Using r2SCAN+D3(BJ) in VASP 6.6.1, we calculate the density of 8 crystals that contain bromine one by one until one reaches 4.218 g/cm³, within 0.070 g/cm³.

The mean atomic mass of each candidate is already known and is listed in the table below.

| candidate | mean atomic mass (u) |
|---|---|
| PBr3 (P6_3) | 68 |
| Be2IBr3 (Cm) | 64 |
| K2SeBr3Cl3 (R-3m) | 56 |
| MgZnBrN (R3m) | 46 |
| CsSnBr3 (cubic perovskite) | 98 |
| SnBiBr (P3m1) | 136 |
| CdBr2 (R-3m) | 91 |
| BiBr3 (P2_1/c) | 112 |

To choose among the candidates, we use what earlier results for crystals that contain bromine show: a higher mean atomic mass mostly comes with a higher density.

The first calculation, for K2SeBr3Cl3, gives a density of 3.232 g/cm³. Since the result lies below the target, we turn to a crystal with a higher mean atomic mass. This is PBr3, at 68 u, and it gives 3.368 g/cm³. Because this is too low, we try CsSnBr3, which has a higher mean atomic mass (98 u), and obtain 4.186 g/cm³. This crystal meets the target of 4.218 g/cm³, and the search stops after three runs.